### Matching a wanted bulk modulus among crystals of space group P2/m that contain nitrogen

Which of 11 crystals of space group P2/m that contain nitrogen has a bulk modulus of 262.6 GPa, within 4.0 GPa? We calculate the bulk modulus for one candidate at a time, with PET-MAD-S 1.6 in UPET 0.3.1. Earlier calculations give the formation energy of each candidate. The table lists them.

| candidate | formation energy (eV/atom) |
|---|---|
| Ta6CN5 | −0.9909 |
| Y2ScAlN4 | −1.7394 |
| YSc2Al3N6 | −1.5432 |
| Zr2TiMoN4 | −1.5214 |
| Sc3AlInN5 | −1.5501 |
| ZrHf2N2 | −1.5745 |
| V6CN5 | −1.0957 |
| ScAl2InN4 | −1.1821 |
| Hf3Nb3CN5 | −1.4535 |
| Nb6CN5 | −1.0877 |
| Y5InN6 | −1.6693 |

Among crystals of space group P2/m that contain nitrogen, a higher formation energy mostly goes with a higher bulk modulus, according to earlier results. The search uses this to pick the next candidate.

The search begins with Hf3Nb3CN5. The calculation gives 232.2 GPa. The result is below the target. We turn to a crystal with a higher formation energy: ScAl2InN4, at −1.1821 eV/atom. Its result is 226.5 GPa. This goes the wrong way. ScAl2InN4 did not follow the trend, which shows that the formation energy alone does not decide. We continue. To bring the value up, we need a higher formation energy. Ta6CN5 has −0.9909 eV/atom and gives 260.4 GPa. This is the crystal the search was looking for.